# Among crystals that contain indium, one crystal with the wanted shear modulus

Here, 17 crystals that contain indium are candidates for a shear modulus of 24.57 GPa, with a tolerance of 2.00 GPa. Their shear moduli are calculated singly with SevenNet-l3i5, run in SevenNet 0.13.0, until one fits. The table below lists the candidates together with their mean nearest-neighbour distance, as obtained in earlier calculations.

| candidate | structure | mean nearest-neighbour distance (Å) |
|---|---|---|
| Al2GaInSbP3 | P1 | 2.44 |
| Sc6In2O | Fm-3m | 2.44 |
| AlInAsP | P3m1 | 2.47 |
| Ga3InSb4 | P-43m | 2.71 |
| Al2GaInO6 | P-3m1 | 1.93 |
| GaIn4As5 | R3m | 2.62 |
| ScInCu2O4 | C2/m | 1.93 |
| Li2GaInO4 | C222_1 | 1.92 |
| Al2GaInSb2AsP | Cm | 2.53 |
| InSe | rock salt | 2.97 |
| In6AsN5 | P31m | 2.23 |
| ScInSiGeO7 | C2 | 1.77 |
| GaInAg2O4 | P2/c | 2.08 |
| MgIn2GeO6 | R3 | 2.00 |
| GdGa2InO6 | Cm | 1.97 |
| In5As4P | R3m | 2.65 |
| InTlSeS | R3m | 2.87 |

Among crystals that contain indium, previous calculations indicate that a larger mean nearest-neighbour distance usually goes with a lower shear modulus. This trend informs which candidate to examine next.

The first calculation, for Ga3InSb4, yields 16.38 GPa. Too low, then. Moving to a smaller mean nearest-neighbour distance leads to Al2GaInSb2AsP (2.53 Å), for which the calculation returns 24.60 GPa. This crystal fulfils the requirement, and no further candidates need to be examined.